## Biaxial strain in the (0001) plane as a control on the Fermi velocity of Al2Ga (CdI2 type)

We ask at which biaxial strain in the (0001) plane the Fermi velocity of Al2Ga (CdI2 type) reaches 13.419 ×10⁵ m/s, within 0.020 ×10⁵ m/s, and answer this with calculations using LDA in Elk. We take the geometries from an earlier relaxation with PBEsol. Runs are available at -1.2, 0, +1.2 and +2.4 % and at no other settings.

The search starts at +1.2 %, where the result is 13.843 ×10⁵ m/s.

The value lies above the target. One run alone does not reveal the direction, so we try 0 % next and obtain 13.624 ×10⁵ m/s.

A straight line through the last two runs reaches the target at about -1.1 %. The nearest available setting is -1.2 %, and it gives 13.432 ×10⁵ m/s.

This is within the tolerance of the target value, so the search ends.